The band gap of MgZnO2 (P4/mmm) as a function of thickness of a film with (110) faces

For MgZnO2 (P4/mmm), we seek the thickness of a film with (110) faces giving a band gap of 1.44 eV, with a tolerance of 0.01 eV, from PBE calculations carried out in FLEUR MaX-R8.1. The calculations start from structures previously relaxed with LDA. Calculations are available only at 6.3, 8.4, 10.5 and 12.6 Å.

At 6.3 Å, the first calculation yields 1.31 eV. Because the first run, at the end of the range, produced a value below the target, the search continued on the only side left. The run at 10.5 Å gave 1.44 eV. The result meets the target of 1.44 eV within the tolerance, ending the search after two runs.